# Finding the pressure that gives Si3Ge4Sn2C (P3m1) a chosen lattice parameter a

The task was to set the pressure so that Si3Ge4Sn2C (P3m1) had a lattice parameter a of 3.911 Å, within 0.008 Å. Calculations with PBE in GPAW 26.7.0 answered it. The available settings were 0, 2, 4 and 8 GPa. No others could be used.

The search began at 0 GPa, which gave 3.954 Å.
Pressure usually shortens the lattice parameters. The value so far was too high, so this fixed the side to search. We ran 2 GPa and obtained 3.909 Å.
The result was close enough to the target of 3.911 Å. The search ended after two runs.
Interpolating between the runs, exactly 3.911 Å would have been reached at about 1.91 GPa.